Using VASP with PBEsol, the search determines the thickness of a film with (001) faces at which the density of states near the Fermi level of Hf3C2N (Immm) equals 0.34 states/eV per atom, within a tolerance of 0.02 states/eV per atom. No runs can be made between the listed settings, which are 4.8, 9.7, 14.5 and 19.4 Å.

At 4.8 Å, the starting point, the result is 0.62 states/eV per atom.

With the starting setting at the edge of what is available and its result above the target, the search can only proceed in one direction. It moves to 14.5 Å, where the calculation returns 0.35 states/eV per atom. At 14.5 Å, the value of 0.35 states/eV per atom satisfies the target, so the search stops here after two runs.